At which shear strain between [001] and [100] does the mean nearest-neighbour distance of W2SiGeO8 (Pmmm) reach 1.891 Å, to within 0.001 Å? Calculations with PBE in VASP are used to find out. The choice of settings is limited to 0, +2.25, +4.5 and +6.75 %, and no further values can be calculated.

At 0 %, the starting point, the result is 1.895 Å. With the first setting already at the limit of the range and its result too high, every remaining candidate lies on one side. Next in line is +2.25 %, with a result of 1.891 Å. That is close enough to the target to count, and the search ends here.